We ask at which biaxial strain in the (100) plane the minimum direct gap of TiSiO4 (I4_1md) reaches 1.529 eV, within 0.006 eV. PBE calculations in VASP answer this. Calculations are available only at -1.5, -0.75, 0, +0.75 and +1.5 %.

At 0 %, the result is 1.565 eV. This is too high. One run does not show which way to go. A second run at −0.75 % gives 1.595 eV. Drawing a straight line through the last two results points to about +0.90 %. At the nearest setting, +0.75 %, the result is 1.531 eV. This is within the tolerance of the target, so the search stops.